Here we search for the share of Cl replaced by Br that gives Mg4AsCl5 (P-62m) a band gap of 2.530 eV, with a tolerance of 0.040 eV, by running r2SCAN calculations in VASP 6.6.1. Runs are available at 0, 20, 60, 80 and 100 % and at no other settings.

Our starting point is 20 %, which gives 3.021 eV. The value is above the target, but a single run does not show the direction. A second run at 60 % gives 2.656 eV. A straight line through the last two runs reaches the target at about 74 %. The nearest available setting is 80 %, which gives 2.518 eV. We are now close enough to the target of 2.530 eV, and the search is complete after three runs.